Among 12 crystals that contain aluminium, the task is to find one with an elastic constant C44 of 49.46 GPa, within 2.00 GPa. Candidates were run with SevenNet-0 in SevenNet 0.13.0, one by one. Below, each candidate is listed with its mean nearest-neighbour distance as found in earlier calculations.

```
candidate             mean nearest-neighbour distance (Å)
TiAl8CoCu2 (P422)                                    2.51
AlAuSe2 (R3m)                                        2.48
Al3NiCu (P3m1)                                       2.44
Mg4ScAlO7 (P6_3/mmc)                                 1.97
Al5Ni3CuRu (P4mm)                                    2.52
ScAl2InO6 (P-3m1)                                    1.94
Al4CoNiRu2 (R-3m)                                    2.52
LaAl2 (cubic Laves)                                  3.04
Mg2Al3GaO8 (R-3m)                                    1.95
AlCuAg (P3m1)                                        2.60
AlB4As4N (R3m)                                       1.95
AlGa5As5P (P3m1)                                     2.46
```

For crystals that contain aluminium, previous calculations suggest a simple rule: where the mean nearest-neighbour distance is larger, the elastic constant C44 is mostly lower. The next candidate is picked accordingly.

First in line is Mg2Al3GaO8. Its elastic constant C44 is 69.73 GPa. Too high, so we looked for a larger mean nearest-neighbour distance. The choice is Mg4ScAlO7, whose mean nearest-neighbour distance is 1.97 Å, and the result is 51.02 GPa. That matches the target of 49.46 GPa, and the search ends with this crystal.